Using PBE+D3(BJ) in CP2K, we calculate the change in volume per atom of 10 point defects in crystals that contain selenium one at a time until one reaches 1.9 %, within 0.1 %.

Each candidate has already had its distance to the site's neighbours calculated, and these earlier results are summarised below.

\begin{tabular}{lrrr}
\hline
candidate & crystal structure & defect & mean distance to neighbours (Å) \\
\hline
CuSe2 & Pa-3 & 6.25\% S & 2.417 \\
GaInSe2 & R3m & 25\% Pb, +2\% biaxial strain in the (0001) plane & 2.848 \\
Cd2SeS & R3m & 14.3\% Sb & 2.754 \\
InSb3Te3Se3 & R3m & 16.7\% Sn & 2.948 \\
Sb2Te2Se & R-3m & 14.3\% I & 3.239 \\
Cd4Te3Se & R3m & Sb-doped, cell of 32 atoms & 2.776 \\
In2TeSe & R3m & I-doped, cell of 28 atoms & 3.055 \\
Zn2HgTe2Se & I-4m2 & Li-doped, cell of 30 atoms & 2.639 \\
Zn6TeSeS4 & P3m1 & 4.17\% Al & 2.356 \\
MgHgSe2 & P-4m2 & S-doped, cell of 32 atoms & 2.529 \\
\hline
\end{tabular}

To decide which candidate to try, we rely on earlier results for point defects in crystals that contain selenium, in which those with a larger distance to the site's neighbours mostly also have a larger change in volume per atom. For the first candidate, CuSe2 with 6.25% S, the calculation gives −1.0 %. Since the result is below the target, we turn to a crystal with a larger distance to the site's neighbours, namely I-doped In2TeSe (3.055 Å). It gives 1.9 %. This crystal satisfies the target of 1.9 %, which ends the search.